Among 8 films with (100) faces, which one comes to an electron affinity of 4.569 eV, within 0.100 eV? To find out, BLYP calculations are run in SIESTA 5.4.2, one crystal at a time. The crystal structures were relaxed beforehand with PBEsol, a different method from the one used for these values.

The band gap of each candidate is known from earlier calculations:

```
candidate	crystal structure	film	band gap (eV)
Na5Br2Cl3(100)	C2/m	4.5 Å	4.961
Al3As2P(100)	I-4m2	6.0 Å	0.431
KCu3S2(100)	C2/m	19.8 Å	0.588
GaCuO2(100)	Pna2_1	10.7 Å	0.278
TiO2(100)	C2/m	17.5 Å	2.768
NbGaO4(100)	I-4m2	3.8 Å	3.888
NbCoO4(100)	C2/m	5.8 Å	0.240
BaCdPF(100)	P4/nmm	8.6 Å	1.351
```

To choose among the candidates, we use what earlier results show for films with (100) faces: a larger band gap mostly comes with a smaller electron affinity.

First calculated: BaCdPF(100), giving 1.818 eV. The value falls short, so the next choice is NbCoO4(100), with a smaller band gap of 0.240 eV. It comes out at 6.480 eV. A straight line through the last two results puts the target at a band gap of about 0.695 eV. Of the crystals left, KCu3S2(100) comes nearest, at 0.588 eV, and gives 2.457 eV. From the last two results, a straight line meets the target at a band gap of roughly 0.405 eV. Among those left, Al3As2P(100) is nearest with 0.431 eV, and its result is 4.536 eV. Since this lies within the tolerance, the search ends with this crystal.